**Locating the biaxial strain in the (010) plane that gives ScAl4InN6 (Cm) a chosen density**

The aim is to find the biaxial strain in the (010) plane at which the density of ScAl4InN6 (Cm) reaches 4.101 g/cm³, to within 0.008 g/cm³. Calculations with PBEsol in VASP are used for this. The available settings are limited to -1.5, -0.75, 0, +0.75 and +1.5 %.

The search starts at 0 %, which gives 4.156 g/cm³. With the result too high and given that stretching a crystal usually lowers its density, the search moves to +1.5 %: 4.080 g/cm³. By a linear estimate the target lies at about +1.09 %. The nearest setting is +0.75 %, and it returns 4.119 g/cm³. Neither +0.75 % nor +1.5 %, adjacent among the available settings, lands within the tolerance of the target value, though 4.101 g/cm³ lies between their results. Closest: +0.75 %, giving 4.119 g/cm³. Interpolating linearly gives roughly +1.10 %.